Searching lead-doped crystals for a wanted substitution energy

The question was which of these 11 lead-doped crystals has a substitution energy of 1.352 eV, give or take 0.300 eV. I ran the candidates one by one with PET-OMat-S in UPET.

These are the changes in volume per atom from earlier calculations, one per candidate.

```
candidate  crystal structure                                                             defect  change in volume (%)
MgIn2                 I4/mmm                                         Pb-doped, cell of 27 atoms                 2.302
Ta2NbN3                  P-6                                         Pb-doped, cell of 36 atoms                 2.896
Al3InO6                   R3                                         Pb-doped, cell of 40 atoms                 5.299
Sc3GaO6                  R-3                                         Pb-doped, cell of 40 atoms                 3.695
Li2InPd                F-43m                                         Pb-doped, cell of 32 atoms                 0.715
SnS2                I4_1/amd                                         Pb-doped, cell of 24 atoms                 1.675
ScZnGaO4                 R3m                                         Pb-doped, cell of 28 atoms                 3.310
GaIn2AsP2               P3m1                                         Pb-doped, cell of 36 atoms                 1.081
TaNO                    C2/m                                         Pb-doped, cell of 48 atoms                 1.473
AlGaO3                  C2/m                                         Pb-doped, cell of 30 atoms                 5.445
HfSiS                 P4/nmm  Pb-doped, −1% biaxial strain in the (001) plane, cell of 24 atoms                 3.615
```

Earlier results help here. For lead-doped crystals, those with a larger change in volume per atom mostly show a higher substitution energy. So the change in volume per atom guides the search. First up was Pb-doped Sc3GaO6. The result was 7.565 eV. The result was above the target. So I went to a smaller change in volume per atom and chose Pb-doped Li2InPd (0.715 %). That gave 0.277 eV. A straight line through the two latest results hits the target at a change in volume per atom of about 1.155 %. The best match left is Pb-doped GaIn2AsP2, at 1.081 %, and it gave 1.279 eV. This one fits, so I stopped here.